For ZnSiN2 (P-6m2), we look for the pressure that gives a density of 4.596 g/cm³ within 0.010 g/cm³. The density is calculated with PBE+D3(BJ), using Quantum ESPRESSO 7.5. Runs can be done at 0, 1.5, 3 and 6 GPa, and at no other setting.

Starting at 0 GPa, the calculation gives 4.362 g/cm³. The next run uses 1.5 GPa and gives 4.427 g/cm³. This choice follows from two facts: the value so far is too low, and pressure raises the density. The linear estimate from the last two runs is about 5.4 GPa. At 6 GPa, the nearest available setting, the result is 4.595 g/cm³. This lies within the tolerance around the target, and the search is complete after three runs.